**Looking through films that contain chlorine for the right electron affinity**

Target: an electron affinity of 2.87 eV, within 0.07 eV, among 11 films that contain chlorine. Each candidate is calculated separately with HSE06@PBE in GPAW. All structures come from an earlier relaxation with r2SCAN. From earlier calculations, the band gap of each candidate is already known:

```
candidate       crystal structure    film  band gap (eV)
CsTlICl(110)                 P4mm  10.3 Å            3.5
Mg2PCl(11-20)               P-6m2   9.0 Å            2.7
SrCl2(110)               fluorite  12.2 Å            5.8
YClO(100)                  P4/nmm   3.9 Å            6.6
KClO3(11-20)                  R3m   5.7 Å            6.8
KCl(110)                rock salt  13.3 Å            5.6
CsGeBr2Cl(010)                 Cm   4.0 Å            4.3
YTeCl(11-20)               P6_3mc   4.2 Å            2.9
LaCl3(0001)                P6_3/m   8.7 Å            6.5
Rb2ICl(110)                P4/mmm   5.8 Å            4.6
CsGeCl3(11-20)                R3m   7.7 Å            4.1
```

For films that contain chlorine, previous results show the electron affinity is mostly smaller where the band gap is larger. We use this to pick the next candidate.

1. LaCl3(0001) goes first and comes out at 1.52 eV.
2. That's too low, so next is a crystal with a smaller band gap: CsGeCl3(11-20), at 4.1 eV. It gives 2.29 eV.
3. The result is below the target, so the next candidate should have a smaller band gap. Mg2PCl(11-20) has 2.7 eV and comes out at 2.88 eV.

That is the one. Finished after three runs.